Which biaxial strain in the (001) plane gives TiSnPb2O6 (P2_1/c) the right minimum direct gap

The question here is at which biaxial strain in the (001) plane the minimum direct gap of TiSnPb2O6 (P2_1/c) reaches 1.42 eV, within 0.01 eV. We'll answer it with PBEsol calculations in VASP 6.6.1. We can only run it at -1.5, 0, +1.5 and +3 %, so those are the settings to pick from.

First try: 0 %, which gives 1.51 eV. That's too high, and from one run we can't tell which way to go, so we try +1.5 %. It gives 1.56 eV. From a straight line through the last two runs, the target should be around −2.7 %. We run at −1.5 %, the nearest available setting, and get 1.42 eV. That's within the tolerance of the target, so we can stop here.